Aim: find the pressure at which Be3AlBi2P (P-6m2) has a volume per atom of 19.5 Å³ (tolerance 0.1 Å³). Method: PBE, run in GPAW 26.7.0. Calculations are limited to the settings 0, 2, 4 and 8 GPa.

Run 1, at 0 GPa, gives 20.1 Å³.

As the value is too high and pressure lowers the volume per atom, the search moves to 2 GPa. This gives 19.5 Å³. Inside the tolerance, so search finished. Total: two runs.